The question here is which of 10 films with (010) faces has an ionisation energy of 4.51 eV, to within 0.10 eV. I calculated the ionisation energy of the candidates one after another with PBE+D3, using CP2K. The following table gives the previously calculated mean nearest-neighbour distance for each candidate.

| candidate | crystal structure | film | mean nearest-neighbour distance (Å) |
|---|---|---|---|
| Li2AgBr3(010) | C2/m | 6.0 Å | 2.6464 |
| SiGeO4(010) | Pc | 10.2 Å | 1.6547 |
| GeSnO4(010) | Cmmm | 13.3 Å | 1.9578 |
| ZnCd3O4(010) | C2/m | 4.9 Å | 2.0501 |
| In3Sb2As(010) | Imm2 | 20.7 Å | 2.7359 |
| SrCO3(010) | Pnma | 10.3 Å | 1.5417 |
| ZnHg2Te3(010) | Imm2 | 6.9 Å | 2.7283 |
| CaMgF4(010) | Cmmm | 3.6 Å | 2.1066 |
| Hg3SeS2(010) | Cm | 19.0 Å | 2.5547 |
| GaIn2Sb3(010) | Imm2 | 13.5 Å | 2.7614 |

I chose candidates using a trend seen in earlier results for films with (010) faces: those with a larger mean nearest-neighbour distance mostly have a lower ionisation energy.

The first candidate was ZnHg2Te3(010), for which I obtained an ionisation energy of 4.97 eV. The result lies above the target, which calls for a larger mean nearest-neighbour distance. I took GaIn2Sb3(010), at 2.7614 Å, and its calculation gave 4.40 eV. The value falls short of the target. I therefore chose a candidate with a smaller mean nearest-neighbour distance, namely In3Sb2As(010) (2.7359 Å), and obtained 4.50 eV. This agrees with 4.51 eV within the tolerance, so no further candidates needed to be examined.